Which of 8 crystals with the zinc-blende structure has a density of 7.511 g/cm³, within 0.100 g/cm³? Density is calculated for one candidate at a time with r2SCAN0 in VASP. The candidates and their known mean atomic mass:

| candidate | mean atomic mass (u) |
|---|---|
| ScN | 29.5 |
| HgS | 116.3 |
| BeS | 20.5 |
| BeO | 12.5 |
| GaSb | 95.7 |
| GaP | 50.3 |
| InP | 72.9 |
| AlN | 20.5 |

In earlier results for crystals with the zinc-blende structure, mean atomic mass and density mostly rise together: a higher mean atomic mass means a higher density. This informs which candidate is tried.

AlN is calculated first. Result: 3.319 g/cm³.

This is too low, so a crystal with a higher mean atomic mass is next: HgS, with 116.3 u. It gives 7.561 g/cm³.

This is the crystal being searched for, and the search ends.